Screening crystals of space group Cmmm for a given Young's modulus

Here we search 9 crystals of space group Cmmm for a Young's modulus of 216.47 GPa, allowing 10.00 GPa. The calculations use PET-OMAD-S in UPET 0.3.1 and treat one candidate at a time.

Before starting, it helps to recall the mean nearest-neighbour distance of the candidates, known from earlier calculations:

```
candidate  mean nearest-neighbour distance (Å)
CaZrPd2Pb                                 2.81
Sc4AlInN6                                 2.16
NbMo3                                     2.70
WMoSi2Ge2                                 2.63
Mg4TeSeS2                                 2.69
Cr2MoO9                                   1.80
ZrTiN                                     2.13
TiSi                                      2.63
WSnO4                                     2.01
```

For crystals of space group Cmmm, earlier results suggest a simple trend: the mean nearest-neighbour distance and the Young's modulus tend to move in opposite directions, so a larger mean nearest-neighbour distance mostly means a lower Young's modulus. We let this trend guide the search.

The calculation for WMoSi2Ge2 comes first and gives 354.11 GPa.

Since the value is too high, the next candidate should have a larger mean nearest-neighbour distance. We take NbMo3, with 2.70 Å, which gives 215.00 GPa.

This is close enough to the target, so we have found the crystal in question.